## Target band gap of InAlN2 (Pna2_1): search over thickness of a film with (010) faces

Sought: the thickness of a film with (010) faces at which InAlN2 (Pna2_1) has a band gap of 2.552 eV, within 0.006 eV. Calculated with HSE06 in VASP. The settings open to calculation are 6.6, 10, 13.3 and 16.6 Å, and no others.

The first run, at 10 Å, gives 2.456 eV.

The result lies below the target, and a single run gives no direction. The run at 6.6 Å gives 2.436 eV.

Moving the other way, to 13.3 Å, gives 2.506 eV.

The last step went the right way but not far enough. At 16.6 Å the result is 2.551 eV.

This is within the tolerance. The search is complete after four runs.